The question addressed is at which strain along [010] under uniaxial stress the density of Hf4CoCu (C2/m) reaches 12.74 g/cm³, within 0.01 g/cm³. This is answered by PBE calculations in VASP 6.6.1. Only the settings -1.5, -0.75, 0, +0.75 and +1.5 % are available for the runs.

A first run was made at 0 %, giving 12.67 g/cm³.

The result so far is too low. Given that stretching a crystal usually lowers its density, the appropriate next setting is -0.75 %, and the value obtained with it is 12.71 g/cm³.

According to a straight line through the last two points, the target lies at about -1.31 %. A run at the nearest setting, -1.5 %, yielded 12.74 g/cm³.

This agrees with the target of 12.74 g/cm³ within the tolerance. The search is therefore completed, after three runs.